Which of 12 films that contain tellurium reaches a band gap of 2.286 eV within 0.090 eV? I address this with r2SCAN calculations in VASP, one candidate after another. Earlier calculations give the mean nearest-neighbour distance for each candidate, as summarised below.

```
candidate        crystal structure    film  mean nearest-neighbour distance (Å)
Zn2TeS(11-20)                  R3m   4.0 Å                                2.337
Sn3TeSeS(11-20)               P3m1   4.2 Å                                2.729
GeSnTe2(010)                    Cm  12.9 Å                                2.827
Sn3Te2Se(010)                 C2/m   6.6 Å                                2.977
Hg2TeS(11-20)                  R3m   4.4 Å                                2.564
NaLaTe2(10-10)                R-3m   5.3 Å                                3.049
CdHg2Te3(11-20)               P3m1   6.9 Å                                2.794
Pb2TeS(11-20)                 R-3m   8.9 Å                                2.822
MgCdTe2(11-20)                 R3m  11.4 Å                                2.771
ZnInAgTe3(010)                  Cm   4.5 Å                                2.635
LaAsTe(010)                   Pnma   6.2 Å                                2.906
SnPbTeSe(100)               P4/nmm   6.6 Å                                2.808
```

Since earlier results for films that contain tellurium mostly pair a larger mean nearest-neighbour distance with a smaller band gap, I use the mean nearest-neighbour distance to pick which candidate to try.

For the first candidate, NaLaTe2(10-10), the calculation gives 0.874 eV. Too low. A crystal with a smaller mean nearest-neighbour distance comes next, namely MgCdTe2(11-20) at 2.771 Å, which gives 2.254 eV. This crystal is the one sought, as its value is close enough to 2.286 eV to meet the tolerance.